**Finding a crystal with a given Young's modulus among crystals of space group R-3**

We have 11 crystals of space group R-3. We look for one with a Young's modulus of 47.3 GPa, within 10.0 GPa. Each candidate is calculated separately with PBE, using VASP 6.6.1. Each candidate's formation energy is known from earlier calculations and is shown in the table.

| candidate | formation energy (eV/atom) |
|---|---|
| CaPdBr6 | -0.920 |
| NaLiN2O6 | -0.973 |
| Li2TaSbO6 | -2.195 |
| MgSiO3 | -2.719 |
| MgSnO3 | -2.090 |
| MgGeO3 | -2.135 |
| Zr8O13 | -3.112 |
| Al2O3 | -2.955 |
| Al3GaO6 | -2.711 |
| ScAlO3 | -3.222 |
| ZnPbCl6 | -0.745 |

Earlier results for crystals of space group R-3 show that those with a higher formation energy mostly have a lower Young's modulus. We use this to choose the next candidate. Start with Zr8O13. Its Young's modulus is 158.4 GPa. The value is above the target. The next candidate should have a higher formation energy. We take Li2TaSbO6, whose formation energy is -2.195 eV/atom. The result is 252.1 GPa. The value for Li2TaSbO6 went away from the target. The formation energy is clearly not the only factor. The search continues. We are too high. A crystal with a higher formation energy should help. ZnPbCl6 has -0.745 eV/atom and gives 29.7 GPa. A straight line through the last two results puts the target at a formation energy of about -0.860 eV/atom. Of the crystals left, CaPdBr6 comes nearest, with -0.920 eV/atom. It gives 23.2 GPa. For CaPdBr6 the value moved the wrong way. The rule of thumb fails here. The formation energy alone does not decide the result. We continue. We are too low. A crystal with a lower formation energy should help. NaLiN2O6 has -0.973 eV/atom and gives 44.2 GPa. With 44.2 GPa, NaLiN2O6 meets the target. The search is over after five runs.